Task: find the biaxial strain in the (110) plane at which ZrHf3O8 (P-4m2) has a density of 9.422 g/cm³ ± 0.020 g/cm³, using PET-OMAD-S in UPET. You can run the calculation at 0, +1, +2 and +3 %, but at no other setting.

A first calculation at 0 % yields 9.564 g/cm³. The current result is too high. Because stretching a crystal usually lowers its density, the step goes to +2 %. It gives 9.267 g/cm³. A straight line through the last two results points to roughly +1.0 %. We take +1 %, the nearest setting available, and get 9.411 g/cm³. The result is close enough to 9.422 g/cm³, and the search ends here.